**Locating the share of Zn replaced by Mg at which ZnS (zinc blende) reaches the wanted volume per atom**

We look for the share of Zn replaced by Mg that gives ZnS (zinc blende) a volume per atom of 20.987 Å³, to within 0.200 Å³, using MACE-MPA-0 in MACE 0.3.16. We can run the calculations only at 0, 25, 50, 75 and 100 %.

At 0 % the calculation returns 20.209 Å³.
The first run sits at an end of the available settings and comes out too low. That leaves settings on one side only. Next is 25 %, which gives 20.910 Å³.
The value is close enough to 20.987 Å³, so the search closes after two runs.